We searched 14 crystals that contain sodium for a refractive index of 1.95 within 0.04, calculating one candidate at a time with PBE in the unnamed plane-wave code.

Each candidate's minimum direct gap, from earlier calculations:

```
candidate      structure  minimum direct gap (eV)
Na3SI              Pm-3m                    2.492
NaCNO                R3m                    4.597
Na3VO4             I-42m                    4.002
NaLuSeS           I4_1md                    1.973
Na2O        antifluorite                    1.899
Na3SbSeS3            R3m                    1.659
Na3SI                R3m                    2.492
NaLi2Bi3S6          C2/m                    1.476
NaGaF4             I-4m2                    4.655
KNaH2S2               Pm                    2.867
NaNO3               R-3c                    3.311
NaGe2N3           Cmc2_1                    2.447
Na3TaSe4           I-43m                    1.645
Na2PtO2             Immm                    1.957
```

The choice is guided by earlier results for crystals that contain sodium: where the minimum direct gap is larger, the refractive index is mostly lower.

Starting with Na2O, the refractive index comes out as 1.80. Too low. Next is NaLi2Bi3S6, with the smaller minimum direct gap of 1.476 eV, giving 3.01. Above the target, hence Na3SbSeS3 next, whose minimum direct gap of 1.659 eV is larger. Result: 2.23. The search ends without a match. The results so far and the search rule put the wanted minimum direct gap between 1.659 eV and 1.899 eV, and no untried candidate falls in that range. The closest result was that of Na2O, at 1.80.